**Volume per atom across crystals that contain antimony: search for a target value**

Which of 8 crystals that contain antimony has a volume per atom of 25.49 Å³, within 0.30 Å³? The volume per atom is calculated with vdW-DF-cx in SIESTA 5.4.2, one candidate at a time. Already known for every candidate is its mean atomic mass, given here.

| candidate | mean atomic mass (u) |
|---|---|
| In8Sb3As5 (Cm) | 103.7 |
| Li2CuSb (Heusler) | 49.8 |
| Sb4SeS5 (P2_1/m) | 72.6 |
| In2SbP (R3m) | 95.6 |
| Ga8Sb3As5 (Cm) | 81.1 |
| ScGeSbSe4 (R3m) | 79.3 |
| Al8Sb3As5 (Cm) | 59.7 |
| NbSbCl8 (C2/m) | 49.8 |

For crystals that contain antimony, a higher mean atomic mass has mostly gone with a larger volume per atom in earlier results. The choice is guided by that. Starting with In8Sb3As5 gives 31.31 Å³. Since the result exceeds the target, ScGeSbSe4 follows, with a lower mean atomic mass of 79.3 u, and yields 24.61 Å³. Drawing a straight line through the last two points suggests a mean atomic mass of roughly 82.5 u, so Ga8Sb3As5 (81.1 u) is next. It gives 25.73 Å³. This crystal is the one sought, matching 25.49 Å³. The search ends after three runs.